Searching crystals of space group P6/mmm that contain ruthenium for a wanted lattice parameter a

Here it is shown how one of 15 crystals of space group P6/mmm that contain ruthenium can be found with a lattice parameter a within 0.0600 Å of 5.3931 Å. Each calculation is made with PBEsol in VASP and covers a single candidate. Before the search is started, the mean atomic mass is known for every candidate, as shown below.

| candidate | mean atomic mass (u) |
|---|---|
| RuSi2 | 52.41 |
| EuYAl6Ru4 | 67.25 |
| YIn2Ru3 | 103.63 |
| LaYRu6Sn4 | 109.09 |
| NdRu3Si2 | 83.94 |
| YRu3Pb2 | 134.42 |
| BaEuAl6Ru4 | 71.29 |
| LaLuRu6Si4 | 86.05 |
| Ce2Pt3Ru3B4 | 100.99 |
| La2Pt3Ru3B4 | 100.79 |
| LaRu3As2 | 98.66 |
| LaYRu6B4 | 73.12 |
| YRu3Si2 | 74.71 |
| GaRu2 | 90.62 |
| YAl2Ru3 | 74.35 |

In earlier results for crystals of space group P6/mmm that contain ruthenium, crystals with a higher mean atomic mass mostly showed a larger lattice parameter a. Candidates are therefore picked with this trend in mind.

The calculation is first made for NdRu3Si2, giving 5.5659 Å. The value is too high. The next candidate is therefore YRu3Si2, whose mean atomic mass of 74.71 u is lower, and 5.4821 Å is found for it. A straight line through the last two results puts the target at a mean atomic mass of about 64.91 u. Of the remaining candidates, EuYAl6Ru4 comes nearest, with 67.25 u, and gives 5.4234 Å. This crystal is therefore the one that was looked for, and the search is complete.